Using GPAW and LDA, we sought the thickness of a film with (11-20) faces at which the electron affinity of GaAlN2 (P3m1) comes to 4.004 eV, with a tolerance of 0.009 eV. The geometries come from an earlier PBE relaxation. We can run at 4.8, 6.3, 7.9 and 9.5 Å and at no other setting.

The run at 9.5 Å comes first and gives 3.918 eV. Since the first run was already at an end of the range and came out too low, all remaining settings lie on one side. 7.9 Å is next and gives 3.986 eV. Continuing in the same direction to 6.3 Å gives 4.009 eV, since the last step was not enough. The result is within tolerance, which ends the search after three runs.